Volume per atom of Zn8Cu5 (I-43m) as a function of biaxial strain in the (001) plane

This section determines the biaxial strain in the (001) plane at which the volume per atom of Zn8Cu5 (I-43m) reaches 13.312 Å³, within 0.020 Å³. The question is answered by calculations with PBE in VASP 6.6.1. For this purpose, computations are limited to the values -1, -0.5, 0, +0.5 and +1 %.

The starting point is −0.5 %, which gives 13.407 Å³.

It is known that stretching a crystal usually gives it more volume. As the value at this stage is too high, the search proceeds to −1 %, which gives 13.320 Å³.

With this result the target of 13.312 Å³ is met within the tolerance, and the search is complete.